# Setting the density of Si6GeC7 (I-4m2) by biaxial strain in the (100) plane

At what biaxial strain in the (100) plane does the density of Si6GeC7 (I-4m2) come to 3.595 g/cm³, to within 0.009 g/cm³? I looked for it with PBE, run in VASP. The runs are limited to -3, -2, -1 and 0 %.

I started at −2 %. That gives 3.719 g/cm³. The current value is too high. The relevant fact here is that stretching a crystal usually lowers its density. Following it, the next setting is 0 %. That run gives 3.595 g/cm³. This is close enough to 3.595 g/cm³. The search ends after two runs.